**Screening crystals that contain phosphorus for a target minimum direct gap**

Using PBE+D3 in SIESTA, I went through 8 crystals that contain phosphorus one at a time to find one with a minimum direct gap of 0.58 eV, allowing 0.03 eV. The structures were not relaxed in these runs, as that had already been done with r2SCAN. Here is the mean atomic mass for each candidate, which was known beforehand.

<table>
<tr><th>candidate</th><th>mean atomic mass (u)</th></tr>
<tr><td>HgP2 (P2_1/c)</td><td>87.5</td></tr>
<tr><td>Cu3PSe4 (Pmn2_1)</td><td>67.2</td></tr>
<tr><td>In8AsP7 (Cm)</td><td>75.6</td></tr>
<tr><td>Mg3P2 (Pn-3m)</td><td>27.0</td></tr>
<tr><td>AlGa2In3P6 (Cm)</td><td>58.1</td></tr>
<tr><td>CaCd2P2 (P-3m1)</td><td>65.4</td></tr>
<tr><td>ZnP2 (P2_1/c)</td><td>42.4</td></tr>
<tr><td>CdP2 (P2_1/c)</td><td>58.1</td></tr>
</table>

Among crystals that contain phosphorus, earlier results showed mean atomic mass and minimum direct gap mostly moving in opposite directions: a higher mean atomic mass usually meant a smaller minimum direct gap. This guided the choice. My first pick was Mg3P2, with a result of 1.20 eV. Since the value was too high, I went for CdP2, with a higher mean atomic mass of 58.1 u. It came out at 0.59 eV. The result was within the tolerance, so the search among the crystals ended here after two runs.